# Tuning the mean nearest-neighbour distance of Si2Sn (I4_1/amd) by thickness of a film with (110) faces

To find the thickness of a film with (110) faces giving Si2Sn (I4_1/amd) a mean nearest-neighbour distance of 2.480 Å (tolerance 0.003 Å), a series of PET-OMAD-S calculations was run in UPET 0.3.1. Calculations are available only at the following settings: 3.5, 5.2, 7 and 8.7 Å.

Run 1 at 8.7 Å gives 2.487 Å.

The first run used a setting at one end of the range, and its result was too high. Only settings on one side of it remain, so 7 Å is run next. It gives 2.479 Å. This meets the target of 2.480 Å within the tolerance, and the search stops here.